### Biaxial strain in its plane as a handle on the mean nearest-neighbour distance of C (single layer)

I looked for the biaxial strain in its plane that brings the mean nearest-neighbour distance of C (single layer) to 1.405 Å, within 0.002 Å, using GFN1-xTB in tblite 0.8.0. Keep in mind that runs are only possible at -1, 0, +1 and +2 %, so the answer has to be one of those settings.

Starting at 0 %, the result is 1.418 Å. The value so far is too high. Since stretching a crystal usually moves its atoms apart, the next setting to try is -1 %, which gave 1.404 Å. This one is inside the tolerance, which ends the search. Interpolated between the runs, the setting for exactly 1.405 Å is about -0.93 %.